The question was what pressure brings the density of V3GeSnC3 (Pmm2) to 5.604 g/cm³, give or take 0.010 g/cm³. I searched for the answer with PBEsol in VASP 6.6.1. Runs are possible only at 0, 2, 4 and 6 GPa.

I started at 0 GPa and got 5.527 g/cm³. The last result was too low, and since pressure raises the density, 2 GPa was the sensible next setting. That run gave 5.606 g/cm³. That meets the target: at 2 GPa the value is 5.606 g/cm³. It took two runs in all. From an interpolation between the runs, I'd put the point of exactly 5.604 g/cm³ at roughly 1.95 GPa.